At which strain along [010] under uniaxial stress does the mean nearest-neighbour distance of Hf3VAlSi3 (Pm) come to 2.566 Å, within 0.002 Å? PBEsol calculations in VASP were used to find out. Runs were possible only at 0, +1.2, +2.4 and +3.6 %.

A first calculation at 0 % returned 2.534 Å.

Because stretching a crystal usually moves its atoms apart, and because the value so far was too low, the search continued with +2.4 %. This run gave 2.556 Å.

By linear estimate from the two latest runs, the target lay near +3.5 %. The next run used +3.6 % and gave 2.567 Å.

The tolerance was met, and the search ended here.